At which biaxial strain in the (010) plane does the density of TiTaSiGe (Pmm2) come to 8.758 g/cm³, within 0.010 g/cm³? This is determined here with PBEsol calculations carried out in VASP. The calculations are possible at the settings -1.6, -0.8, 0, +0.8 and +1.6 % and at no others.

As a starting point, a run at 0 % yields 8.826 g/cm³. So far the value is too high. Since stretching a crystal usually lowers its density, the next setting should lie on the side that corrects this, and +1.6 % was chosen. It gave 8.685 g/cm³. Drawing a straight line through the last two runs places the target near +0.77 %. The closest setting that can be used is +0.8 %, and there the result is 8.757 g/cm³. This is close enough to the target to end the search, which took three runs in total.